# Locating the strain along [100] under uniaxial stress at which Ag3Sn (Pmmn) attains a given volume per atom

The aim here is to find the strain along [100] under uniaxial stress for which Ag3Sn (Pmmn) has a volume per atom of 19.506 Å³, within 0.007 Å³, using PBE calculations in Quantum ESPRESSO. Runs are limited to 0, +0.75, +1.5 and +2.25 %, and no intermediate settings are available.

Starting at 0 %, we obtain 19.460 Å³. So far the value is too low. It is known that stretching a crystal usually gives it more volume. The search therefore moves to +0.75 %, which gives 19.504 Å³. The deviation from the target is now within the tolerance. In all, two runs were made.